The task was to set the biaxial strain in the (0001) plane so that Ni2Ge (P6_3/mmc) had a volume per atom of 11.68 Å³, within 0.03 Å³. Calculations with PBE in VASP answered it. The available settings were -2, -1, 0, +1 and +2 %. No others could be used.

The first run was at 0 %. It gave 11.95 Å³. Stretching a crystal usually gives it more volume. The value so far was too high, so this fixed the side to search. We ran −1 % and obtained 11.80 Å³.

We drew a straight line through the last two results. It hit the target near −1.8 %. We ran the closest setting, −2 %, and got 11.66 Å³. This was within the tolerance. The search stopped.